**Tuning the density of Zr2Ti2NbN5 (Immm) by varying the pressure**

The task is to find the pressure that gives Zr2Ti2NbN5 (Immm) a density of 6.74 g/cm³ within 0.02 g/cm³. Each run is a SevenNet-l3i5 calculation in SevenNet 0.13.0. The set of possible settings is fixed: 0, 4, 8 and 16 GPa.

Starting at 0 GPa, the result is 6.65 g/cm³. So far the value is too low. The next setting follows from the fact that pressure raises the density, which points to 8 GPa. Its result is 6.85 g/cm³.

From the last two runs, a linear estimate lands at about 3.6 GPa. At 4 GPa, the closest setting available, the result is 6.75 g/cm³. That is within the tolerance, so the search stops here.